The aim is to find the biaxial strain in the (0001) plane at which HgS (P3_221) has a minimum direct gap of 1.068 eV, to within 0.009 eV. Runs are made with LDA in FLEUR. The crystal structures were relaxed beforehand with PBE+D3(BJ), a different method from the one used for these values. Only the following settings can be run: -3, -2, -1 and 0 %.

A first calculation at 0 % gives 1.120 eV. First run: extreme setting, value too high. Only the settings on one side remain, so -1 % comes next. Result: 1.064 eV. That is close enough to the target 1.068 eV, and the search ends after two runs. For exactly 1.068 eV, interpolation between the runs suggests a setting of about -0.93 %.